The task is to find, among 15 crystals that contain vanadium, a crystal whose formation energy is -0.57 eV/atom. A deviation of 0.10 eV/atom is allowed. The calculations use PBE in VASP 6.6.1, one crystal after another. Start with what is known. Earlier calculations give the following volumes per atom for the candidates.

| candidate | volume per atom (Å³) |
|---|---|
| TiVC (P3m1) | 11.93 |
| TiNbV2O8 (Cmm2) | 10.74 |
| VWAs2 (P-3m1) | 15.79 |
| Zr2VCN2 (P3m1) | 11.24 |
| V8CrAlAu2 (Pmmm) | 14.10 |
| Ba2ZrVO6 (P4/mmm) | 13.75 |
| VInCd2As4 (I-4) | 27.25 |
| LiVC2O6 (R32) | 10.07 |
| NbVNi (Amm2) | 14.10 |
| Zr2V2SiGe (P4mm) | 16.72 |
| Nb3V (Fm-3m) | 17.00 |
| Li2VInO4 (P2/m) | 10.27 |
| TaVS8 (P422) | 18.25 |
| Hf9V4As (P6_3/mmc) | 19.52 |
| V10CdFe2Sn3 (Pmmm) | 14.94 |

Among crystals that contain vanadium, a larger volume per atom mostly goes with a higher formation energy. This is known from earlier results, and it guides our choice.

For Hf9V4As, the first candidate, we get -0.15 eV/atom. Too high. We move to a smaller volume per atom and choose TaVS8 (18.25 Å³). This gives -0.46 eV/atom. The last two results define a straight line. On it, the target falls at a volume per atom of about 17.80 Å³. Nb3V comes closest, with 17.00 Å³, and gives 0.04 eV/atom. The value for Nb3V went away from the target. The volume per atom is clearly not the only factor. The search continues. We are too high. A crystal with a smaller volume per atom should help. V8CrAlAu2 has 14.10 Å³ and gives -0.07 eV/atom. The result lies above the target. So we turn to TiVC, which has a smaller volume per atom of 11.93 Å³. Its value is -0.55 eV/atom. This matches the target of -0.57 eV/atom, so this crystal is the answer.